# Screening crystals of space group Cm for a target band gap

We look for a crystal among 10 crystals of space group Cm whose band gap is 1.533 eV, to within 0.100 eV. Each candidate is calculated in turn, using HSE06@PBE in GPAW. Before these calculations, all structures had been relaxed with r2SCAN. The known mean atomic mass of each candidate is given in the following table.

```
candidate     mean atomic mass (u)
CdPb3Te2Se2                 143.39
Mg3ZnSe2S2                   45.04
Cs4Te5Se                    124.86
Cd3Se2S                      87.87
Mg2ZnCd2HgO6                 52.95
Al3GaInSb5                   87.43
Mg5CdO6                      27.49
YGaIn2N4                     55.54
MgZnGe2O4                    37.37
Al3GaO6                      24.67
```

For crystals of space group Cm, earlier results link the mean atomic mass and the band gap. Where the mean atomic mass is higher, the band gap is mostly smaller. This guides the selection.

Candidate one is Cs4Te5Se. Its calculated band gap is 1.092 eV.

Too low, so we move to a lower mean atomic mass. The candidate is Cd3Se2S, at 87.87 u. The calculation yields 1.504 eV.

This matches the target of 1.533 eV within the tolerance. It is the crystal that was sought.